For AlGa5N6 (P3m1), the biaxial strain in the (0001) plane is varied until the minimum direct gap reaches 2.073 eV within 0.020 eV. Each run is a PBEsol calculation in Quantum ESPRESSO. Results are available for -2.4, -1.2, 0, +1.2 and +2.4 %, and nowhere in between.

Starting at 0 % gives a value of 2.150 eV. This is too high, and one run does not show which way to go, so a second run follows at +1.2 %. It gives 2.074 eV. With the target of 2.073 eV met within the tolerance, the search ends.